**Setting the biaxial strain in the (010) plane to match a wanted mean nearest-neighbour distance for TiSi (Cmmm)**

At what biaxial strain in the (010) plane does TiSi (Cmmm) reach a mean nearest-neighbour distance of 2.6074 Å, to within 0.0030 Å? To find out, we run PBE calculations in CP2K at several settings. You can choose from -1, -0.5, 0, +0.5 and +1 %. Other settings cannot be run.

We start at 0 % and get 2.6328 Å.

The result so far is too high. Since stretching a crystal usually moves its atoms apart, the next run moves to -1 %, which gives 2.6062 Å.

This is within the tolerance of the target, so the search stops here.